For Zn3GaNi3Sb (Amm2), I searched for the biaxial strain in the (001) plane that gives a mean nearest-neighbour distance of 2.4995 Å within 0.0020 Å, using calculations with PBEsol in VASP. Runs were possible only at -2.4, -1.2, 0, +1.2 and +2.4 %, so I had to choose from these values.

For a starting point I chose +1.2 %. This gave 2.5168 Å. The value so far was too high. Since stretching a crystal usually moves its atoms apart, I moved to 0 %, which gave 2.5054 Å. Since the change was in the right direction but too small, I continued to -1.2 % and got 2.4948 Å. My search ended without a suitable setting. The target of 2.4995 Å falls between the results of -1.2 % and 0 %, and since these are neighbours, there is nothing in between to try. The closest result is 2.4948 Å, for -1.2 %. Interpolating linearly, I would expect the target at about -0.7 %.